Which of 13 antimony-doped crystals has a maximum gap near the Fermi level within 0.050 eV of 0.675 eV? Candidates are calculated one by one with r2SCAN in GPAW.

For each candidate, the distance to the site's neighbours from earlier calculations is given below.

| candidate | crystal structure | defect | mean distance to neighbours (Å) |
|---|---|---|---|
| CoAsS | P2_13 | Sb-doped, cell of 24 atoms | 2.4341 |
| Be3CdSeS3 | P3m1 | Sb-doped, cell of 32 atoms | 2.3611 |
| Si5Ge7 | P3m1 | Sb-doped, cell of 36 atoms | 2.6218 |
| CdP2 | Pna2_1 | Sb-doped, cell of 24 atoms | 2.4781 |
| Al4GaInAs6 | C222 | Sb-doped, cell of 24 atoms | 2.6148 |
| Si5Ge9 | R3m | Sb-doped, cell of 42 atoms | 2.6204 |
| Al4As3P | Pmm2 | Sb-doped, cell of 32 atoms | 2.6094 |
| C | diamond | Sb-doped, cell of 32 atoms | 1.9180 |
| Mg2Ge | antifluorite | Sb-doped, cell of 24 atoms | 2.9329 |
| Si2GeC | I-42d | Sb-doped, cell of 32 atoms | 2.5155 |
| Si3Ge3N8 | P31c | Sb-doped, cell of 28 atoms | 2.0261 |
| Si11Ge5 | Pm | Sb-doped, cell of 32 atoms | 2.5819 |
| SiGe3 | P3m1 | Sb-doped, cell of 36 atoms | 2.6111 |

The candidates are antimony-doped crystals. For such antimony-doped crystals, earlier results link a larger distance to the site's neighbours with a smaller maximum gap near the Fermi level in most cases. The choice relies on this link.

The first calculation, for Sb-doped Al4GaInAs6, yields a maximum gap near the Fermi level of 1.525 eV. Above target. Next is Sb-doped Mg2Ge, chosen for its larger distance to the site's neighbours (2.9329 Å), with the result 0.335 eV. The result is too low, so the next candidate has a smaller distance to the site's neighbours: Sb-doped Si5Ge7, at 2.6218 Å. It gives 0.224 eV. The value for Sb-doped Si5Ge7 went the wrong way, which shows that distance to the site's neighbours does not fully determine the result. The search continues. Since the value is below the target, a crystal with a smaller distance to the site's neighbours is chosen next. This is Sb-doped Si5Ge9 (2.6204 Å), which gives 0.677 eV. This is within the tolerance. The search ends after four runs with this crystal.